Tuning the mean nearest-neighbour distance of TaNb2P3 (Fdd2) by biaxial strain in the (001) plane

Which biaxial strain in the (001) plane brings the mean nearest-neighbour distance of TaNb2P3 (Fdd2) to 2.511 Å, within 0.001 Å? PET-OMAD-S calculations in UPET are made at several settings to find out. The available settings are limited to -0.75, 0, +0.75 and +1.5 %.

A first calculation at +1.5 % yields 2.523 Å.
So far the value was too high. The next setting, +0.75 %, lies on the side indicated by the fact that stretching a crystal usually moves its atoms apart. Its result was 2.519 Å.
A straight line through the last two runs reaches the target at about −0.75 %. The nearest available setting, −0.75 %, gives 2.511 Å.
The target of 2.511 Å is met within the tolerance, and the search is complete.